Searching crystals that contain silicon for a given mean nearest-neighbour distance

Among 13 crystals that contain silicon I want to find one with a mean nearest-neighbour distance of 1.97 Å, within 0.03 Å. The mean nearest-neighbour distance is computed with PET-OMAD-S in UPET for one candidate after another. For every candidate the mean atomic mass is known in advance, as the following table shows.

```
candidate          mean atomic mass (u)
ZrSiO4 (I4_1/a)                      31
TiSiC (I-4m2)                        29
Si3Ge2C3 (Fmm2)                      33
Si5Ge6Pb (P3m1)                      65
Ti2PtMoSi4 (Pm)                      62
SiGe3 (R-3m)                         61
Si3Ge7 (R3m)                         59
TaNb3Si2C6 (P3m1)                    49
La2SiGe (Amm2)                       95
ZrSi3Ge4 (P3m1)                      58
HfV3Si8 (Amm2)                       46
NiPdSi2 (P2_1)                       55
Ti4Al3Si (Cmmm)                      38
```

For crystals that contain silicon, I know from earlier results that the mean nearest-neighbour distance mostly rises with the mean atomic mass. Where I need a larger mean nearest-neighbour distance, I pick a candidate whose mean atomic mass is higher.

The first candidate is NiPdSi2. It gives 2.42 Å. That is too high, so I turn to a crystal with a lower mean atomic mass: ZrSiO4, at 31 u. It gives 1.74 Å. A linear estimate from the last two runs gives a mean atomic mass of about 39 u. The closest candidate still available is Ti4Al3Si, at 38 u, and it comes out at 2.75 Å. A straight line through the last two results puts the target at a mean atomic mass of about 33 u. Of the crystals left, Si3Ge2C3 comes nearest, at 33 u, and it gives 1.99 Å. This is close enough to the target of 1.97 Å, so I stop here with this crystal after four runs.